Determination of the biaxial strain in the (100) plane at which Ge5SnN8 (Pm) attains a target band gap

The biaxial strain in the (100) plane at which the band gap of Ge5SnN8 (Pm) reaches 2.79 eV, within 0.01 eV, was sought by calculations at the HSE06 level with the unnamed plane-wave code. Structural relaxation had been performed with PBE before the calculations reported here. For this search, computations are limited to the settings -1, -0.5, 0, +0.5 and +1 %.

The starting point was +0.5 %, for which 2.67 eV was found.
With the value below the target and only one run available, a second point was required. At +1 %, 2.62 eV was obtained.
A straight line through the last two runs reaches the target at about -0.70 %. The nearest available setting, -0.5 %, was used next and gave 2.75 eV.
Drawing a straight line through the last two points yields about -0.96 % for the target. The next run was therefore performed at -1 %, giving 2.79 eV.
The tolerance is met, and the search is concluded with four runs in total.